PBEsol calculations in VASP locate the biaxial strain in the (111) plane that gives SiC (zinc blende) a maximum zone-centre phonon frequency without LO shift of 780.17 cm⁻¹, within 0.70 cm⁻¹. We can run calculations only at 0, +1, +2 and +3 %.

At 0 %, the first run yields 786.23 cm⁻¹.
The search opens at the extreme end of the range, and the result there is too high. That leaves settings on one side only. We run +1 % next and obtain 780.46 cm⁻¹.
That result meets the tolerance, and the search ends after two runs.